Which biaxial strain in the (001) plane brings the mean nearest-neighbour distance of CsCdF3 (cubic perovskite) to 2.4338 Å, within 0.0010 Å? r2SCAN calculations in VASP are made at several settings to find out. Runs are available only at -1, 0, +1 and +2 %.

Starting at 0 % gives a value of 2.4296 Å.

So far the value was too low. The next setting, +2 %, lies on the side indicated by the fact that stretching a crystal usually moves its atoms apart. Its result was 2.4383 Å.

A straight line through the last two runs reaches the target at about +1.0 %. The nearest available setting, +1 %, gives 2.4335 Å.

This is within the tolerance. The search ends after three runs.

The complete sequence of runs is given in the following table.

```
strain (%)  mean nearest-neighbour distance (Å)
0                                        2.4296
2                                        2.4383
1                                        2.4335
```